# Matching a required minimum direct gap within a set of crystals of space group Pm that contain oxygen

The task: among 15 crystals of space group Pm that contain oxygen, find one with a minimum direct gap of 4.4 eV, give or take 0.1 eV. Each candidate is calculated separately with PBE, using CP2K 2026.2. For each candidate, the formation energy is known from earlier calculations and is shown in the table.

```
candidate,formation energy (eV/atom)
Rb2Y2S3O,-2.07
K2Y2S3O,-2.11
SrZrTiPbO6,-2.79
HfSi2SnO8,-2.38
Li6WSiO8,-2.35
Cs2Y2S3O,-2.03
WSi2PbO8,-2.00
ScAl3O6,-2.94
TaNbAs2O8,-1.89
In2SiGeO7,-1.76
Zr3HfO8,-3.45
Al3GaO6,-2.59
TiSi2SnO8,-2.28
MgZnO2,-1.92
Y2Tl2S3O,-1.76
```

Earlier results for crystals of space group Pm that contain oxygen show that those with a higher formation energy mostly have a smaller minimum direct gap. We use this to guide the choice.

1. The first candidate is HfSi2SnO8. Its minimum direct gap comes out as 2.1 eV.
2. Being below the target, the result points to a lower formation energy. For Zr3HfO8 (formation energy -3.45 eV/atom), the calculation gave 4.3 eV.

The result is close enough, so the search can stop here with this crystal.